## Screening crystals of space group C2/c for a chosen value of minimum direct gap

Among 10 crystals of space group C2/c, I searched for one with a minimum direct gap of 1.0 eV, to within 0.1 eV, calculating candidates one by one with PBE+D3(BJ) in VASP.

I list the mean nearest-neighbour distance of each candidate here, as known from earlier calculations.

```
candidate  mean nearest-neighbour distance (Å)
Mg3Al2N4                                1.9673
TiBr4                                   2.4190
Nb2O5                                   1.8630
SI2O6                                   1.7155
ZrI4                                    2.7797
MgSiO3                                  1.7036
Bi2Se3                                  2.7962
HfTiS4                                  2.4460
Li2TeO3                                 1.8998
BiAsN2F2                                1.8339
```

In earlier results for crystals of space group C2/c, the mean nearest-neighbour distance and the minimum direct gap mostly move in opposite directions, with a larger mean nearest-neighbour distance usually meaning a smaller minimum direct gap. This guides my choice. I start with MgSiO3, which gives 4.9 eV. The result is too high. Next is Bi2Se3, whose mean nearest-neighbour distance is larger at 2.7962 Å, and it gives 0.7 eV. The last two results define a straight line that reaches the target at a mean nearest-neighbour distance of about 2.7182 Å. Of the candidates not yet calculated, ZrI4 (2.7797 Å) is closest, and its result is 1.7 eV. I am closing this search without a match. From the results so far and the rule that guided the search, the crystal I am looking for should have a mean nearest-neighbour distance between 2.7797 Å and 2.7962 Å, but none of the untried candidates falls in that range. The closest result was that of Bi2Se3, at 0.7 eV.